For HfN (rock salt), I determine with PBEsol calculations in the unnamed plane-wave code the biaxial strain in the plane normal to [111] at which the shortest interatomic distance comes to 2.261 Å within 0.001 Å. I could only run calculations at -1.25, -0.42, 0, +0.83 and +1.25 %, so the answer is restricted to these settings.

The initial run at +0.83 % gives a value of 2.258 Å.

At this point my result was too low. It is known that stretching a crystal usually moves its atoms apart, so the next setting I chose was +1.25 %, and it yielded 2.262 Å. This matches the target of 2.261 Å within the tolerance, so I stopped the search after two runs.